At which volume per atom does the pressure of InP (zinc blende) come to 4.2 GPa, within 0.5 GPa? This is determined by calculations with B3LYP in VASP 6.6.1. The available settings are limited to 23.657, 25.167, 26.174 and 26.677 Å³, and no runs are possible in between.

At 26.174 Å³, the first calculation yields 1.5 GPa. The result so far is too low, and a smaller volume means a higher pressure. On that basis the search continues with 23.657 Å³, which returns 10.2 GPa. By a linear estimate the target lies at about 25.39 Å³. The nearest setting, 25.167 Å³, is run next and gives 4.5 GPa. 25.167 Å³ gives 4.5 GPa, which is within tolerance. The search is complete after three runs.